## Search among crystals that contain lithium for a chosen minimum direct gap

Among 13 crystals that contain lithium, one is sought whose minimum direct gap lies within 0.10 eV of 3.06 eV. Candidates are calculated one after the other, using r2SCAN in GPAW. The geometries used here come from an earlier relaxation with LDA.

The mean atomic mass is available for all candidates before the search. The list follows.

| candidate | structure | mean atomic mass (u) |
|---|---|---|
| Li2MnO3 | C2/m | 19.47 |
| LiBSe2 | P3m1 | 43.92 |
| Li8TiO6 | P6_3cm | 13.29 |
| Li5AuCl6 | C2/m | 37.03 |
| Li8SiO6 | P6_3cm | 11.97 |
| LiAgF2 | I4_1/amd | 38.20 |
| LiLa4CuO8 | Cmmm | 53.87 |
| Li2TaSbO6 | R3 | 41.26 |
| LiLa4AgO8 | Cmmm | 57.03 |
| Li8GeO6 | P6_3cm | 14.94 |
| Li8SnO6 | P6_3cm | 18.01 |
| BaLiTeF | P4/nmm | 72.72 |
| LiAgCl2 | I4_1/amd | 46.43 |

For crystals that contain lithium, the minimum direct gap mostly falls as the mean atomic mass rises. Earlier results show this. The choice of the next candidate follows it.

The first candidate is LiAgF2. Its minimum direct gap comes out at 2.25 eV. Below the target. The search turns to Li2MnO3, whose mean atomic mass is 19.47 u, a lower value. Its result is 2.89 eV. Linear estimate from the last two results: mean atomic mass of about 14.49 u. Nearest remaining candidate: Li8GeO6, at 14.94 u. Result: 4.53 eV. The last two points, joined by a straight line, reach the target near a mean atomic mass of 19.00 u. Li8SnO6 is the nearest candidate left (18.01 u). It gives 3.13 eV. That is close enough to 3.06 eV. This crystal is the one looked for.